This search goes through 12 crystals that contain gallium looking for a band gap of 0.96 eV within 0.20 eV. The band gap of each candidate comes from a separate TASK calculation in VASP. We started from structures that had been relaxed with r2SCAN.

For every candidate the mean atomic mass is known in advance, as shown here.

\begin{tabular}{lrr}
\hline
candidate & structure & mean atomic mass (u) \\
\hline
ScGaO3 & R3c & 32.54 \\
Mn3CrGa2 & Amm2 & 59.38 \\
Ga3InAs2P2 & P3m1 & 66.97 \\
GaInBiAs & Pmm2 & 117.11 \\
GaIn5BiP5 & Pmm2 & 83.97 \\
GaAlN2 & P-4m2 & 31.18 \\
GaN & NiAs type & 41.87 \\
ZnGa2SiN4 & I-42m & 36.12 \\
V2GaInO8 & P-1 & 34.53 \\
GaB2SbAs2 & P3m1 & 60.49 \\
AlGaBiAs & P3m1 & 95.15 \\
Ga2S3 & Cc & 47.13 \\
\hline
\end{tabular}

For crystals that contain gallium, earlier calculations suggest that as mean atomic mass rises, band gap tends to fall. The choice of the next candidate follows this trend.

First up is GaIn5BiP5. The calculation gives a band gap of 0.19 eV.

That is too low, so we move to a crystal with a lower mean atomic mass: Ga3InAs2P2, at 66.97 u. It gives 1.02 eV.

This crystal meets the target within the tolerance. The search took two runs in total.